Which of 9 films with (101) faces had a surface energy of 0.668 J/m², within 0.040 J/m²? To find out, we calculated the surface energy of one candidate at a time, using SevenNet-0+D3(BJ) in SevenNet.

The following table shows the mean nearest-neighbour distance for each candidate, taken from earlier calculations.

```
candidate,crystal structure,film,mean nearest-neighbour distance (Å)
MgZnO2(101),I4_1/amd,7.7 Å,2.04
Ca4SiGe(101),P4/mmm,8.2 Å,3.05
ZrO2(101),P4_2/nmc,8.8 Å,2.10
TiO2(101),P4_2/mnm,9.9 Å,1.85
BeO(101),P4_2/mnm,11.6 Å,1.57
Li4WO4(101),I4/m,11.6 Å,1.91
SnO2(101),rutile,5.3 Å,2.02
Ba3In2O6(101),I4/mmm,8.2 Å,2.27
Bi2SeO2(101),I4/mmm,7.5 Å,2.36
```

Our choice was guided by earlier results for films with (101) faces. In those, a larger mean nearest-neighbour distance had mostly come with a lower surface energy.

The first candidate was ZrO2(101), and its surface energy came out as 1.286 J/m².

The last value was too high, so we looked for a larger mean nearest-neighbour distance. With 2.27 Å, Ba3In2O6(101) fit, and it gave 0.822 J/m².

A straight line through the last two results put the target at a mean nearest-neighbour distance of about 2.33 Å. Of the candidates left, Bi2SeO2(101) came nearest (2.36 Å), and it gave 0.680 J/m².

Since this matched the target of 0.668 J/m² closely enough, we had found the crystal we wanted.